The question for V2MnCoO7 (C2) is which strain along [010] under uniaxial stress gives a maximum atomic spin moment of 3.51 μB within 0.01 μB. Runs with PBEsol in Quantum ESPRESSO settle it. The setting can take the values -3, -1.5, 0, +1.5 and +3 %, and runs at intermediate settings are not possible.

A first run at 0 % yields 3.60 μB. The first value is too high, and one point gives no direction. The run at −1.5 % returns 3.56 μB.

The straight line through the last two results meets the target at roughly −3.4 %. Running at the nearest setting, −3 %, gives 3.51 μB. The result is close enough to 3.51 μB, and no further runs are needed.